# Which biaxial strain in the (0001) plane gives VAl (WC type) the volume per atom we want?

The goal is to find the biaxial strain in the (0001) plane that brings the volume per atom of VAl (WC type) to 14.34 Å³, with a tolerance of 0.07 Å³. Each run is a PBEsol calculation in VASP 6.6.1. Keep in mind that runs exist for 0, +1.5, +3 and +4.5 % only.

We start at 0 % and get 14.14 Å³. At this point the result is too low, and stretching a crystal usually gives it more volume. The search therefore continues with +1.5 %, which yields 14.47 Å³. The search ends without a match. The target of 14.34 Å³ lies between the results for 0 % and +1.5 %, which are neighbours among the available settings, and both miss the tolerance. Of the two, +1.5 % comes closest with 14.47 Å³. Drawing a straight line between them puts the target at about +0.9 %.